Finding a crystal with a set minimum direct gap among crystals of two elements

I search 12 crystals of two elements for a minimum direct gap of 2.139 eV ± 0.080 eV, calculating one candidate after another with PBEsol+D3(BJ) in GPAW 26.7.0. I used structures that had already been relaxed with PBE+D3(BJ). The mean atomic mass is already known for each candidate, as listed below.

```
candidate	mean atomic mass (u)
CdI2 (P3m1)	122
InS (P6_3mc)	73
As2S3 (P-1)	49
SnO (Pmn2_1)	67
AlS (P6_3mc)	30
InTe (R3m)	121
InSe (P6_3/mmc)	97
SiS2 (Ibam)	31
AuBr (I4_1/amd)	138
GaSe (P-6m2)	74
SiSe2 (I-42d)	62
TeO2 (Pbca)	53
```

Earlier results for crystals of two elements show that those with a higher mean atomic mass mostly have a smaller minimum direct gap. I use this to guide the choice. First, SiS2: 2.916 eV. Too high. I pick SiSe2 (I-42d), with a higher mean atomic mass of 62 u, and get 2.373 eV. Fitting a straight line to the last two results gives a mean atomic mass of about 75 u. The nearest candidate left is GaSe, at 74 u, which gives 0.699 eV. A straight line through the last two results puts the target at a mean atomic mass of about 64 u. Of those left, SnO comes nearest (67 u), and it gives 1.784 eV. The search closes without a hit. Aiming at 2.139 eV, I expected the wanted mean atomic mass to fall between 62 u and 67 u, following the results so far and the search rule. No candidate left untried falls in that range. My closest result was 2.373 eV, for SiSe2 (I-42d).